We look for the share of B replaced by Ga that brings the density of BN (P-6m2) to 3.576 g/cm³, with a tolerance of 0.100 g/cm³. The calculations use rev-vdW-DF2 as implemented in VASP. The calculations are limited to a fixed set of settings, namely 0, 33.3, 66.7, 83.3 and 100 %.

A first calculation at 66.7 % yields 4.471 g/cm³.

The result lies above the target. To learn which way to go, we add a run at 33.3 %, which gives 3.582 g/cm³. Since this lies within the tolerance, no further runs are needed.